Here 9 crystals of three elements are searched for a minimum direct gap of 4.7 eV, within 0.1 eV, with one candidate at a time calculated by HSE06@PBE in GPAW 26.7.0. All structures had first been relaxed with PBEsol.

Listed below is the mean atomic mass of every candidate, which is known in advance.

\begin{tabular}{lrr}
\hline
candidate & structure & mean atomic mass (u) \\
\hline
HfMoO5 & I4mm & 50.63 \\
CdPb2Te3 & C2 & 151.60 \\
AlInAs2 & F-43m & 72.91 \\
BaCaS2 & R-3m & 60.38 \\
Li2PtF6 & P4\_2/mnm & 35.88 \\
SiPb2N4 & I-42d & 71.22 \\
Cs2PdBr6 & Fm-3m & 94.63 \\
Ba2ZnO3 & C2/c & 64.67 \\
GaAuO3 & C2/c & 62.94 \\
\hline
\end{tabular}

Since earlier results for crystals of three elements show a higher mean atomic mass mostly going with a smaller minimum direct gap, the candidates are chosen accordingly.

1. The search starts with BaCaS2, which gives 3.5 eV.
2. With the result below the target, Li2PtF6 is chosen for its lower mean atomic mass of 35.88 u. It gives 4.8 eV.

Since this is within the tolerance of the target value, this crystal is the one that was looked for, found after two runs.